**Screening crystals that contain bromine for a target mean nearest-neighbour distance**

This workflow searches 12 crystals that contain bromine for one whose mean nearest-neighbour distance equals 3.137 Å to within 0.030 Å, calculating candidates one after another with PBEsol in VASP.

Each candidate's mean atomic mass is already known and serves as a guide. The values are listed below.

```json
[
  {"candidate": "RbAgBr2 (P4/mmm)", "mean atomic mass (u)": 88},
  {"candidate": "K2SnBr6 (Fm-3m)", "mean atomic mass (u)": 75},
  {"candidate": "Ba4GeBr4 (P-43m)", "mean atomic mass (u)": 105},
  {"candidate": "Li3Ag3I5Br (P3m1)", "mean atomic mass (u)": 88},
  {"candidate": "Cs2GeSnBrCl5 (Pmmm)", "mean atomic mass (u)": 71},
  {"candidate": "Cu2BrN (P-4m2)", "mean atomic mass (u)": 55},
  {"candidate": "RbTiPBr2 (P-6m2)", "mean atomic mass (u)": 65},
  {"candidate": "Li3AgBr4 (R-3m)", "mean atomic mass (u)": 56},
  {"candidate": "K2SeI3Br3 (R3m)", "mean atomic mass (u)": 86},
  {"candidate": "LiVBr4 (I4_1md)", "mean atomic mass (u)": 63},
  {"candidate": "Cs3SnPb2Br9 (P-3m1)", "mean atomic mass (u)": 110},
  {"candidate": "KAgBr2 (Pmmm)", "mean atomic mass (u)": 77}
]
```

Since, among crystals that contain bromine, the mean nearest-neighbour distance has mostly been larger where the mean atomic mass is higher, the workflow takes this into account when choosing the next candidate. Starting the search, KAgBr2 is calculated first and gives 2.914 Å. This is too low, so the next candidate should have a higher mean atomic mass. The choice is RbAgBr2, whose mean atomic mass is 88 u, and it gives 3.122 Å. With this value the crystal meets the requirement, and no further candidates need to be calculated.